**Matching a wanted effective electron mass among crystals that contain tin**

Among 10 crystals that contain tin, we look for one with an effective electron mass of 0.35 mₑ, within 0.01 mₑ. The effective electron mass is calculated with LDA in GPAW for one candidate after another. The crystal structures used here had been relaxed beforehand with PBEsol.

The band gap of each candidate is known from earlier calculations and is listed below.

| candidate | structure | band gap (eV) |
|---|---|---|
| SiGeSn2O8 | P3 | 2.659 |
| ZrSnO3 | P4mm | 1.293 |
| BaSrHfSnO6 | I-4 | 3.992 |
| HfSi2SnO8 | Immm | 2.511 |
| HfSiGeSnO8 | Imm2 | 2.233 |
| GeSnO4 | F-43m | 1.779 |
| GeSnO4 | Pmn2_1 | 0.919 |
| Zn2CdSn3O6 | Cm | 1.118 |
| SiGe2SnO8 | Imm2 | 1.691 |
| Na2SnO3 | Cmcm | 1.913 |

To choose the next candidate, we use a trend seen in earlier results for crystals that contain tin: where the band gap is larger, the effective electron mass is mostly larger as well. Starting with SiGeSn2O8, we obtain 0.64 mₑ. Since we are above the target, we choose a crystal with a smaller band gap. GeSnO4 (Pmn2_1), at 0.919 eV, gives 0.19 mₑ. The last two results, joined by a straight line, reach the target at a band gap of roughly 1.538 eV. SiGe2SnO8, with 1.691 eV, is the nearest candidate left, and its result is 0.25 mₑ. Too low, then, and so the next candidate should have a larger band gap. We take HfSi2SnO8 (2.511 eV) and find 0.35 mₑ. This is the crystal we were looking for, and the search ends here after four runs.